This search asks which share of As replaced by P gives GaAlAs2 (Cm) a volume per atom of 20.83 Å³, to within 0.08 Å³. Each step is a PBEsol calculation in VASP. We can compute the crystal only at 0, 16.7, 66.7, 83.3 and 100 %.

The search opens at 66.7 % with a result of 21.09 Å³. We are above the target but cannot yet tell which way to move, so the next run uses 0 % and returns 22.81 Å³. A linear estimate from the last two results points to about 77 %. We run the closest setting, 83.3 %, and get 20.68 Å³. The target of 20.83 Å³ lies between the results for 66.7 % and 83.3 %, two neighbouring settings, yet neither result falls within the tolerance. The closer one is 83.3 %, with 20.68 Å³. A straight line between the two results reaches the target at about 77 %.